Which of 9 crystals of space group R3 has a band gap of 3.748 eV, within 0.100 eV? To find out, we calculate the band gap for one candidate after another with PBE in VASP 6.6.1. For each candidate, the formation energy is known from earlier work, and the table below summarises it.

```
candidate	formation energy (eV/atom)
Na2TaNbS6	-0.912
Mg2ZrTiS6	-1.363
HfMn2SnO6	-2.086
TaV2MoSe6	-0.564
Y2ScInO6	-3.047
CaSc2ZrO6	-3.407
GdGa3O6	-2.171
ZnSn5Se6	-0.345
AlGa2N3	-0.776
```

Earlier results for crystals of space group R3 show that those with a higher formation energy mostly have a smaller band gap, and this guides which candidate to try next.

Starting with CaSc2ZrO6, the band gap is 4.303 eV. Because the result is too high, we choose Y2ScInO6 next, whose formation energy of -3.047 eV/atom is higher. Its value is 3.702 eV. This crystal therefore fulfils the search, which ends after two runs.